# Screening crystals that contain sulfur for a chosen density

I look among 9 crystals that contain sulfur for one with a density of 5.89 g/cm³, to within 0.10 g/cm³. Each candidate is calculated in turn with MACE-MPA-0 in MACE 0.3.16. The candidates with their known mean atomic mass:

```json
[
  {"candidate": "Mn3S4 (Fd-3m)", "mean atomic mass (u)": 41.86},
  {"candidate": "VS2 (Pbcn)", "mean atomic mass (u)": 38.35},
  {"candidate": "TaFeS4 (Cmmm)", "mean atomic mass (u)": 60.84},
  {"candidate": "NbAg3S4 (P-43m)", "mean atomic mass (u)": 68.09},
  {"candidate": "GaInAu2S4 (I-4)", "mean atomic mass (u)": 88.34},
  {"candidate": "Ag2S (P4_32_12)", "mean atomic mass (u)": 82.60},
  {"candidate": "Zn2TeS (R3m)", "mean atomic mass (u)": 72.60},
  {"candidate": "ZnCd3S4 (Cm)", "mean atomic mass (u)": 66.36},
  {"candidate": "Hg8Te3Se2S3 (Pm)", "mean atomic mass (u)": 140.10}
]
```

In earlier results for crystals that contain sulfur, mean atomic masses and densities mostly rise together, a higher mean atomic mass with a higher density. That guides which candidate I try.

First candidate: Ag2S. Its density comes out as 6.53 g/cm³. The result is too high. Next is NbAg3S4, with a mean atomic mass of 68.09 u, which is lower. It gives 3.90 g/cm³. The linear estimate from the last two results is a mean atomic mass of roughly 79.07 u. The closest remaining candidate is Zn2TeS, at 72.60 u. Result: 4.88 g/cm³. No match found. I made three runs in total. The data so far and the search rule suggest the crystal should have a mean atomic mass from 72.60 u to 82.60 u, but every candidate left untried falls outside that range. The closest was Ag2S (6.53 g/cm³).